A target longitudinal speed of sound among crystals of two elements

Which of 12 crystals of two elements has a longitudinal speed of sound of 4.029 km/s, within 0.100 km/s, is determined by calculating the longitudinal speed of sound for one candidate at a time with PBEsol in VASP.

Values of volume per atom from earlier calculations are available for all candidates. They are given below.

| candidate | volume per atom (Å³) |
|---|---|
| TaPd2 (Immm) | 15.3 |
| NiRu3 (Pmm2) | 12.7 |
| TiO2 (Pbcn) | 10.2 |
| Al3Cu5 (Cmmm) | 12.4 |
| NbFe3 (Cu3Au type) | 11.9 |
| NiRu5 (P-6m2) | 12.9 |
| SrP (P-62m) | 27.5 |
| Pt3Pb (Cu3Au type) | 16.8 |
| CsCl (zinc blende) | 56.2 |
| V2In (I4/mmm) | 15.5 |
| Zr3C2 (P-3m1) | 15.3 |
| LiZn (Fd-3m) | 13.9 |

For crystals of two elements, earlier results indicate that the longitudinal speed of sound is mostly lower where the volume per atom is larger. Candidates are chosen accordingly. The longitudinal speed of sound of NiRu3, taken first, comes out as 6.636 km/s. As the last value lies above the target, SrP, with a larger volume per atom of 27.5 Å³, follows. It yields 4.917 km/s. With the result too high, CsCl is calculated next, as its volume per atom of 56.2 Å³ is larger. The value obtained is 2.095 km/s. For the target of 4.029 km/s, the volume per atom of the wanted crystal is placed between 27.5 Å³ and 56.2 Å³ by the results so far and the search rule. No remaining candidate was found in this range. Of the three runs made, the closest result was given by SrP, at 4.917 km/s.